Finding the strain along [1-100] under uniaxial stress at which Al2CuIr (P6_3mc) reaches a given volume per atom

At which strain along [1-100] under uniaxial stress does Al2CuIr (P6_3mc) have a volume per atom of 14.303 Å³, within 0.010 Å³? The calculations below, done with PBEsol in VASP, answer this. We can only run the calculations at -2.4, -1.2, 0, +1.2 and +2.4 %.

The first run, at +1.2 %, gives 14.512 Å³. The value so far is too high. Since stretching a crystal usually gives it more volume, the next run was -1.2 %, which gave 14.364 Å³.

The last two runs give a linear estimate of about -2.2 %. The next run is at -2.4 %, the nearest setting, and gives 14.299 Å³. This lies within the tolerance of the target, which ends the search.